The aim was to find the biaxial strain in the (001) plane at which the density of HfTiO4 (I-4m2) reached 6.487 g/cm³, within 0.007 g/cm³. This was done with LDA calculations in VASP. Runs were possible at 0, +0.8, +1.6 and +2.4 % and at no intermediate or further settings.

A first run was made at 0 % and gave 6.535 g/cm³. The result up to this point had been too high. As stretching a crystal usually lowers its density, +0.8 % lay on the side that should correct this, and it gave 6.502 g/cm³. The last step had gone the right way but not far enough, so the next run was made further on, at +1.6 %. It gave 6.466 g/cm³. No setting met the tolerance. The neighbouring settings +0.8 % and +1.6 % bracketed the target of 6.487 g/cm³, and the nearer result came from +0.8 %, at 6.502 g/cm³. Linear interpolation between them placed the target at about +1.13 %.

For reference, the runs were gathered in the following table in chronological order.

```
strain (%)  density (g/cm³)
0                     6.535
0.8                   6.502
1.6                   6.466
```